**Finding the biaxial strain in the (110) plane that gives Fe7Co4Ni3 (P4/mmm) a chosen strain normal to the plane**

Which biaxial strain in the (110) plane yields a strain normal to the plane of 1.36 % (within 0.20 %) for Fe7Co4Ni3 (P4/mmm)? We answer with MEAM calculations in LAMMPS 22 Jul 2025. Runs are possible at -2.4, -1.2, +1.2 and +2.4 %, and at no other setting.

The first run, at -2.4 %, gives 1.71 %.

We know that a crystal that is stretched in a plane usually gets thinner across it. With the current value too high, this points to -1.2 %, which yields 0.84 %. No available setting meets the tolerance. The neighbours -2.4 % and -1.2 % bracket the target 1.36 %, and -2.4 % comes closest with 1.71 %. Linear interpolation between them puts the target at about -1.9 %.